**Searching among crystals of three elements for a crystal with a chosen band gap**

Target for this search: a band gap of 1.34 eV, within 0.10 eV, among 10 crystals of three elements. Candidates are calculated in turn with SCAN in VASP. Relaxation of the structures had been done with PBE before this step. Below, each candidate is listed with its known mean atomic mass.

\begin{tabular}{lrr}
\hline
candidate & structure & mean atomic mass (u) \\
\hline
MgSiN2 & I-42d & 20.10 \\
Mg14AlCd & P-6m2 & 29.98 \\
AlAgSe2 & I-42d & 73.20 \\
VWN2 & P-3m1 & 65.70 \\
HfWO5 & Pc & 63.19 \\
VW2N3 & Pmn2\_1 & 76.77 \\
ZnSnO3 & R-3 & 46.42 \\
NbAsO4 & Pnna & 38.64 \\
Al3SbAs2 & Imm2 & 58.76 \\
HfMoP2 & Imm2 & 84.10 \\
\hline
\end{tabular}

For crystals of three elements, earlier results indicate that band gap mostly falls where mean atomic mass is higher. The search uses this to pick candidates.

The first candidate is HfWO5, with a band gap of 1.18 eV.

The value lies below the target. A candidate with a lower mean atomic mass is needed. Al3SbAs2, at 58.76 u, gives 1.35 eV.

This crystal is the one that was looked for, and the search ends here.